## Target volume per atom of HfTi2O6 (C222): search over pressure

Runs with PET-MAD-S 1.6 in UPET determine at which pressure the volume per atom of HfTi2O6 (C222) comes to 20.12 Å³, within 0.06 Å³. No settings other than 0, 1, 2 and 4 GPa are available for runs.

Starting at 0 GPa gives 21.24 Å³. So far the result is too high, and because pressure lowers the volume per atom, the search moves to 1 GPa: 20.95 Å³. A linear estimate through the last two results gives about 3.9 GPa. Nearest available is 4 GPa: 20.09 Å³. The result is within the tolerance, and the search stops.